At which strain along [001] under uniaxial stress does the uniaxial stress of ZnSe (zinc blende) reach 0.5 GPa, within 0.1 GPa? Calculations with rSCAN in GPAW answer this. A run can be set up at -2, -1, +1 and +2 %, but not at any other setting.

The first setting is -2 %, and it gives -1.0 GPa. So far the result is too low. It is known that more stretching needs more tensile stress. This points to -1 % as the next setting, which gives -0.5 GPa.

A straight line through the last two points crosses the target at about +1.0 %. Of the available settings, +1 % is nearest. It gives 0.5 GPa. That lies within the tolerance around the target of 0.5 GPa. The search stops here.